The target is a mean nearest-neighbour distance of 2.262 Å for Hf3CN2 (P-3m1), within 0.001 Å. The corresponding biaxial strain in the (0001) plane is located by a sequence of PET-MAD-S 1.6 calculations in UPET. The set of settings at which runs are possible is limited to -1.6, -0.8, 0, +0.8 and +1.6 %.

A first calculation at +0.8 % gives 2.268 Å. The current value is too high. It is known that stretching a crystal usually moves its atoms apart. The search therefore moves to 0 %, which yields 2.261 Å. The target, 2.262 Å, is thus reached within the tolerance after two runs.